# Search for a target band gap among crystals that contain sodium

This entry documents a search among 13 crystals that contain sodium for a band gap of 2.27 eV (tolerance 0.20 eV), evaluating candidates individually with r2SCAN+D3(BJ) in GPAW 26.7.0. All calculations start from structures previously relaxed with PBEsol.

The mean atomic mass, known for all candidates, is given in the table below.

| candidate | structure | mean atomic mass (u) |
|---|---|---|
| NaLi3C2O6 | C2/m | 13.65 |
| Na5InSe2S2 | P2_1 | 45.18 |
| K2NaGaCl6 | Fm-3m | 38.36 |
| NaN3 | R-3m | 16.25 |
| NaInS2 | R-3m | 50.48 |
| Cs3NaCl4 | Pm-3m | 70.44 |
| NaIn3 | Cu3Au type | 91.86 |
| NaInTe2 | R-3m | 98.25 |
| NaCl | rock salt | 29.22 |
| NaBiSe2 | R3m | 97.48 |
| Ba2NaBrO6 | Fm-3m | 47.35 |
| NaBF4 | Cmcm | 18.30 |
| Na3P | P6_3/mmc | 24.99 |

The choice of candidate is guided by earlier results for crystals that contain sodium: where the mean atomic mass is higher, the band gap is mostly smaller. The first candidate is Ba2NaBrO6, with a band gap of 1.40 eV. This result is too low. A crystal with a lower mean atomic mass is therefore next. This is K2NaGaCl6, with a mean atomic mass of 38.36 u. It gives 3.45 eV. A linear estimate from the last two results places the target near a mean atomic mass of 43.53 u. The closest remaining candidate is Na5InSe2S2, at 45.18 u, which yields 2.30 eV. As the result falls within the tolerance, this crystal is the one the search was for.